### Adjustment of share of F replaced by H to set the Poisson's ratio of NaF (rock salt)

At which share of F replaced by H does the Poisson's ratio of NaF (rock salt) come to 0.18, within 0.01? Runs with r2SCAN+D3(BJ) in GPAW 26.7.0 were made to find out. No runs were possible between or beyond the listed settings, which were 0, 25, 50, 75 and 100 %.

The first run, at 0 %, gave 0.23.

With the first run already at the end of the available settings and its result too high, only one side was left to search. The run at 50 % followed and gave 0.20.

From the last two runs, a linear estimate pointed to about 83 %. At 75 %, the nearest setting available, the result was 0.18.

The result fell within the tolerance, and no further runs were needed.